At what biaxial strain in the (001) plane does the maximum zone-centre phonon frequency without LO shift of GaP (zinc blende) reach 352 cm⁻¹, within 1 cm⁻¹? This is determined by calculations with PBEsol in VASP. The runs are restricted to the settings -1, 0, +1 and +2 %. Intermediate values cannot be computed.

A first run is made at 0 %. It gives 357 cm⁻¹. The value is too high, but a single run does not indicate the direction. A second run at −1 % gives 362 cm⁻¹. Drawing a straight line through the last two results places the target at about +1.0 %. The run is made at +1 %, the nearest setting, and gives 352 cm⁻¹. This agrees with the target of 352 cm⁻¹ within the tolerance. The search stops.